Target: a density of states near the Fermi level of 0.18 states/eV per atom, within 0.02 states/eV per atom. Candidates: 9 crystals of two elements. Method: PW91 in GPAW, one candidate at a time. Structure relaxation was done with r2SCAN prior to the calculations listed here. Candidates and their known mean atomic mass:

| candidate | structure | mean atomic mass (u) |
|---|---|---|
| ZrN | NiAs type | 52.6 |
| Ga3Pt2 | P-3m1 | 119.9 |
| Al3Pt2 | P-3m1 | 94.2 |
| GeS | NiAs type | 52.3 |
| Ta5W3 | P2/m | 182.0 |
| YAg | Cmcm | 98.4 |
| Cd7Sn | P4/mmm | 113.2 |
| RuSb4 | P2_1/c | 117.6 |
| WB | Cmcm | 97.3 |

The search relies on a rule for crystals of two elements. From earlier results, those with a higher mean atomic mass mostly show a higher density of states near the Fermi level.

First candidate: Ga3Pt2. Result: 0.23 states/eV per atom. This is too high. So a crystal with a lower mean atomic mass is next: RuSb4, with 117.6 u. It gives 0.43 states/eV per atom. The result for RuSb4 does not follow the rule of thumb. So mean atomic mass does not explain everything. The search continues. Since the value is too high, the next candidate should have a lower mean atomic mass. I take Al3Pt2 (94.2 u), which yields 0.17 states/eV per atom. The search is complete. This is the crystal it was looking for.